### Searching films that contain oxygen for a given electron affinity

Take 13 films that contain oxygen. We're looking for an electron affinity of 4.946 eV, to within 0.200 eV. We compute one candidate at a time, with AM05 in SIESTA 5.4.2. The geometries here were relaxed with PBEsol first. These calculations used them as they were.

Earlier calculations gave the band gap for every candidate. The table lists them.

<table>
<tr><th>candidate</th><th>crystal structure</th><th>film</th><th>band gap (eV)</th></tr>
<tr><td>GeSnO4(001)</td><td>P-42_1m</td><td>6.1 Å</td><td>1.250</td></tr>
<tr><td>BaCaZr2O6(100)</td><td>Imm2</td><td>5.8 Å</td><td>3.951</td></tr>
<tr><td>MgSnO2(010)</td><td>P2_1/m</td><td>5.3 Å</td><td>1.453</td></tr>
<tr><td>Ba2TaBiO6(010)</td><td>C2/m</td><td>12.1 Å</td><td>2.710</td></tr>
<tr><td>LuYO3(11-20)</td><td>P6_3/mmc</td><td>5.5 Å</td><td>2.612</td></tr>
<tr><td>NbMnO4(100)</td><td>I-4m2</td><td>3.9 Å</td><td>0.925</td></tr>
<tr><td>ZrTiO4(001)</td><td>C2/m</td><td>12.9 Å</td><td>2.995</td></tr>
<tr><td>In2O3(0001)</td><td>R-3c</td><td>7.3 Å</td><td>1.738</td></tr>
<tr><td>TaNbO5(010)</td><td>Cm</td><td>5.8 Å</td><td>2.287</td></tr>
<tr><td>Ba2CaB2O6(100)</td><td>C2/m</td><td>4.2 Å</td><td>2.671</td></tr>
<tr><td>CdAs2O6(11-20)</td><td>P-31m</td><td>7.3 Å</td><td>1.520</td></tr>
<tr><td>Zn2GeSn2O8(100)</td><td>C2/m</td><td>15.6 Å</td><td>1.784</td></tr>
<tr><td>HfTiO4(100)</td><td>P2_1</td><td>4.9 Å</td><td>2.719</td></tr>
</table>

For films that contain oxygen, a larger band gap mostly goes with a smaller electron affinity. That is what earlier results show. So it guides our choice.

Start with TaNbO5(010). It comes out at 3.635 eV. Too low. So next we want a smaller band gap. That's In2O3(0001), at 1.738 eV. It gives 4.988 eV. This crystal fits. The search ends here.